Screening crystals of space group C2/c that contain fluorine by density

Among 8 crystals of space group C2/c that contain fluorine, we seek one whose density is 3.3 g/cm³, to within 0.1 g/cm³. Runs in GPAW with PBEsol give the density candidate by candidate.

Already known for each candidate is the mean atomic mass, listed here:

\begin{tabular}{lr}
\hline
candidate & mean atomic mass (u) \\
\hline
K2ZrF6 & 31.49 \\
FeTeO4F & 38.06 \\
Nb2O2F3 & 39.26 \\
MgVF5 & 24.32 \\
VZnF5 & 30.19 \\
FeSbO2F2 & 41.27 \\
K2HfF6 & 41.19 \\
FeSO4F & 24.41 \\
\hline
\end{tabular}

Among crystals of space group C2/c that contain fluorine, earlier results show that a higher mean atomic mass mostly goes with a higher density. This guides the choice.

The first candidate is Nb2O2F3, with a density of 5.2 g/cm³. Since the value is too high, we choose MgVF5, whose mean atomic mass is lower at 24.32 u. Its result is 3.3 g/cm³. This crystal is the one the search looks for, and the search ends after two runs.